Which biaxial strain in the (10-10) plane brings the maximum zone-centre phonon frequency without LO shift of SrAlGeH (P3m1) to 1279.0 cm⁻¹, within 1.0 cm⁻¹? r2SCAN calculations in GPAW give the answer. Runs are possible only at -1, 0, +1 and +2 %.

The first run, at 0 %, gives 1296.5 cm⁻¹. That is too high, and one run does not show which way to go, so a second run follows at +1 %: 1287.4 cm⁻¹. From the last two runs, a straight line points to about +1.9 %. Running at the nearest setting, +2 %, gives 1278.5 cm⁻¹. The target, 1279.0 cm⁻¹, is reached within tolerance, so the search ends here after three runs.